Density of Ba2ZrTaO6 (P4/mmm) as a function of pressure

The aim is to establish the pressure for which the density of Ba2ZrTaO6 (P4/mmm) lies within 0.01 g/cm³ of 7.79 g/cm³. To this end, runs at several settings were made with PBEsol in VASP. Only the settings 0, 2.5, 5 and 7.5 GPa are accessible to calculation.

The search begins at 2.5 GPa, where the value obtained is 7.69 g/cm³. The next run uses 7.5 GPa and gives 7.89 g/cm³. This setting was chosen because the value so far was too low, and pressure raises the density. A linear estimate from the last two results places the target near 5.0 GPa. The run is therefore made at 5 GPa, the closest setting available, and yields 7.79 g/cm³. With 7.79 g/cm³ at 5 GPa, the target is met after three runs.